Search among crystals of two elements for a target effective hole mass

The target was an effective hole mass of 0.211 mₑ, within 0.050 mₑ, among 14 crystals of two elements. Calculations used PBEsol+D3(BJ) in GPAW 26.7.0, one candidate at a time. The crystal structures had been relaxed with r2SCAN+D3(BJ) before these calculations. The band gap of each candidate was known from earlier calculations and is listed below.

| candidate | band gap (eV) |
|---|---|
| SiSe2 (Ibam) | 1.65 |
| Bi2Se3 (R-3m) | 0.30 |
| CdI2 (P6_3mc) | 2.15 |
| InSe (C2/m) | 0.92 |
| SnS2 (CdI2 type) | 1.34 |
| InSe (P-6m2) | 0.30 |
| SiBr4 (P2_1/c) | 4.12 |
| SnSe2 (CdI2 type) | 0.56 |
| PbI2 (P6_3mc) | 2.17 |
| HCl (Cmc2_1) | 5.84 |
| AsI3 (R-3) | 2.09 |
| TeBr2 (rutile) | 0.67 |
| AlSe (C2/m) | 1.13 |
| GaSe (P6_3mc) | 0.87 |

For crystals of two elements, earlier results indicated that the effective hole mass was mostly larger when the band gap was larger. Candidates were picked on that basis. For PbI2, the first candidate, the result was 0.851 mₑ. Too high. A smaller band gap was sought, and TeBr2, at 0.67 eV, gave 0.853 mₑ. TeBr2 did not follow the rule of thumb: its result moved away from the target. Factors besides the band gap played a part, and further candidates were calculated. Since the value exceeded the target, Bi2Se3 was chosen for its smaller band gap of 0.30 eV. Its result was 0.225 mₑ. The match was found here, after three runs.